### Which biaxial strain in the (001) plane gives the target volume per atom for ZrTi2VC4 (C2/m)

The question was at which biaxial strain in the (001) plane the volume per atom of ZrTi2VC4 (C2/m) reached 9.86 Å³, within 0.03 Å³. I answered it with calculations using PBEsol in Quantum ESPRESSO. Only the settings -3.6, -2.4, -1.2 and 0 % were available for runs, so I could not check anything in between.

The first run, at −3.6 %, gave 9.80 Å³. The result so far was too low, and stretching a crystal usually gives it more volume. That pointed to −2.4 % as the next setting, which gave 9.97 Å³. No setting hit the target. The results for −3.6 % and −2.4 %, which are neighbours among the available settings, bracketed 9.86 Å³, but neither was within the tolerance. The closest was −3.6 % at 9.80 Å³, and a straight line between the two results reaches the target at about −3.2 %.